Searching among crystals of space group C2/m for a given density

One at a time, candidates from 12 crystals of space group C2/m are calculated with PBEsol in VASP, until one shows a density of 11.95 g/cm³ within 0.30 g/cm³. The mean atomic mass of each candidate is already known and is listed below:

| candidate | mean atomic mass (u) |
|---|---|
| Mg2ZnCdS4 | 44.33 |
| Ge7TeSe6 | 79.27 |
| TiAl6Mo | 38.21 |
| Ti5CN4 | 30.74 |
| AgBiO2 | 87.21 |
| Pt3Sn4 | 151.44 |
| Nb6C5 | 56.14 |
| TaNbO5 | 50.55 |
| Ca4CoNiO6 | 31.16 |
| TaW2Si6 | 79.68 |
| Sr2TaInO6 | 56.70 |
| Hf4Cr3N7 | 69.14 |

The choice is guided by a trend seen in earlier results for crystals of space group C2/m: those with a higher mean atomic mass mostly show a higher density. Starting with Hf4Cr3N7, the density comes out at 11.12 g/cm³. To bring the value up, a crystal with a higher mean atomic mass is chosen: TaW2Si6, at 79.68 u. It gives 9.65 g/cm³. This step, to TaW2Si6, went against the rule of thumb and away from the target. The mean atomic mass is therefore not everything, and the search continues. Since the value is too low, the search turns to a higher mean atomic mass, choosing AgBiO2 (87.21 u). It gives 8.07 g/cm³. The result for AgBiO2 moved away from the target, against the rule of thumb, so the mean atomic mass is not all that counts. The search continues. Since the value is too low, the search turns to a higher mean atomic mass, choosing Pt3Sn4 (151.44 u). It gives 11.97 g/cm³. This is the crystal the search was looking for, found after four runs.